For SiGeN2O (Cm), I searched for the strain along [100] under uniaxial stress that gives a volume per atom of 12.780 Å³ within 0.006 Å³, using PET-MAD-S 1.6 in UPET. Only 0, +0.5, +1 and +1.5 % can be run, and nothing in between.

I began at 0 % and got 12.736 Å³. The value so far is too low. Since stretching a crystal usually gives it more volume, the next setting to try is +0.5 %, which gives 12.780 Å³. The target was 12.780 Å³, and this result is within the tolerance, which ends the search.